The aim is to find the strain along [0001] under uniaxial stress at which the density of Ti3Al2W3C4 (P3m1) reaches 8.999 g/cm³, within 0.007 g/cm³. Calculations with r2SCAN in VASP 6.6.1 are used to answer this. Calculations are available only at the settings -1.6, -0.8, 0, +0.8 and +1.6 %.

The initial run is made at 0 % and gives 9.038 g/cm³. The value so far is too high. Since stretching a crystal usually lowers its density, the next run used +0.8 %, which gave 9.002 g/cm³. This is close enough to the target of 8.999 g/cm³, and the search stops.